The question was which of 12 crystals of space group I4/mmm came to a linear thermal expansion coefficient at 300 K of 15 ×10⁻⁶/K, within 1 ×10⁻⁶/K. Candidates were calculated one after the other with PBEsol in VASP.

Earlier calculations had given the bulk modulus for every candidate. These values are listed below.

```
candidate,bulk modulus (GPa)
ScAg2,104.30
LaRh2Si2,143.64
BaFe2P2,99.62
ZrFe2Si2,198.32
V2Al,159.52
LaC2,102.02
W2Mo,310.32
CaNi2Ge2,98.81
V2Ga,172.92
V2In,147.36
KRh2P2,60.31
TiH2,150.84
```

For crystals of space group I4/mmm, earlier results showed bulk modulus and linear thermal expansion coefficient at 300 K moving in opposite directions: where the bulk modulus was higher, the linear thermal expansion coefficient at 300 K was mostly smaller. The candidates were chosen accordingly. A first calculation on LaC2 gave a linear thermal expansion coefficient at 300 K of 10 ×10⁻⁶/K. To bring the value up toward the target, a lower bulk modulus was tried: KRh2P2, at 60.31 GPa, which gave 16 ×10⁻⁶/K. Its result lay within the tolerance, so this was the crystal looked for. The search ended after two runs.